## Setting the density of PbF2 (fluorite) through the biaxial strain in the (110) plane

The density of PbF2 (fluorite) should reach 8.019 g/cm³, within 0.010 g/cm³. The biaxial strain in the (110) plane needed for this is found from PBEsol calculations in VASP 6.6.1. Calculations are available only at the following settings: -1.6, -0.8, 0, +0.8 and +1.6 %.

The run at 0 % comes first and gives 7.959 g/cm³. The result is too low, and because stretching a crystal usually lowers its density, the next setting is −1.6 %. It yields 8.073 g/cm³. The last two runs, joined by a straight line, meet the target at about −0.84 %. The run at −0.8 %, the nearest available, gives 8.015 g/cm³. This is within the tolerance, which ends the search after three runs.

All runs, in the order performed, are collected in the table below.

```
strain (%),density (g/cm³)
0,7.959
-1.6,8.073
-0.8,8.015
```